The aim here is to find, among 9 crystals of space group Cmmm that contain silver, one with a Fermi velocity of 12.1 ×10⁵ m/s to within 0.3 ×10⁵ m/s. Each candidate is calculated in turn using PBEsol in SIESTA. Earlier calculations give the mean nearest-neighbour distance of each candidate, as listed below.

```
candidate  mean nearest-neighbour distance (Å)
AgW3                                    2.7125
CoAg                                    2.6171
Cu3Ag                                   2.6086
AgPd3                                   2.7471
Al3Ag                                   2.8424
InAg                                    2.8922
GaAg                                    2.7398
AlAg                                    2.7265
MnAg3                                   2.8277
```

Looking at earlier results for crystals of space group Cmmm that contain silver, a larger mean nearest-neighbour distance usually comes with a higher Fermi velocity. The search makes use of this.

1. Our first calculation, for AlAg, yields 10.8 ×10⁵ m/s.
2. With the result below the target, we try AgPd3, whose mean nearest-neighbour distance of 2.7471 Å is larger. Its result is 3.3 ×10⁵ m/s.
3. This moves away from the target despite the rule of thumb, a reminder that the mean nearest-neighbour distance is only a rough guide. We continue with AgPd3 set aside. With the result below the target, we try InAg, whose mean nearest-neighbour distance of 2.8922 Å is larger. Its result is 12.2 ×10⁵ m/s.

So this crystal is the one sought, found in three runs.